To identify a crystal with a mean nearest-neighbour distance of 2.52 Å (tolerance 0.05 Å) among 16 crystals of space group C222, MACE-MPA-0 calculations were run in MACE 0.3.16 for one candidate at a time.

The table below lists the mean atomic mass, known in advance for each candidate.

| candidate | mean atomic mass (u) |
|---|---|
| HfNb2O6 | 51.14 |
| HfSi3O8 | 32.56 |
| ZrSi2O6 | 27.04 |
| ZrHfMo2O8 | 49.13 |
| Hf2GeO6 | 58.40 |
| AlSi2O6 | 19.91 |
| HfSi2O6 | 36.74 |
| Ge3Sn9O16 | 55.08 |
| NbV2Si6 | 40.37 |
| CuSn8Sb | 113.50 |
| Ti2NbVO8 | 30.63 |
| ZrGe3O8 | 36.43 |
| ScNb2AlO8 | 32.15 |
| TiSi2O6 | 22.23 |
| Ta2CrSi6 | 64.71 |
| Mg5Ga2In | 46.97 |

For crystals of space group C222, previous results indicated that a higher mean atomic mass was mostly accompanied by a larger mean nearest-neighbour distance. This trend was used to choose the next candidate.

A first calculation for Hf2GeO6 yielded a mean nearest-neighbour distance of 1.84 Å. The result was too low, so a crystal with a higher mean atomic mass was chosen next: CuSn8Sb, with a mean atomic mass of 113.50 u. It gave 2.83 Å. The result was too high, so a crystal with a lower mean atomic mass was chosen next: Ta2CrSi6, with a mean atomic mass of 64.71 u. It gave 2.52 Å. This value agreed with the target of 2.52 Å within the tolerance, and the crystal was taken as the one sought.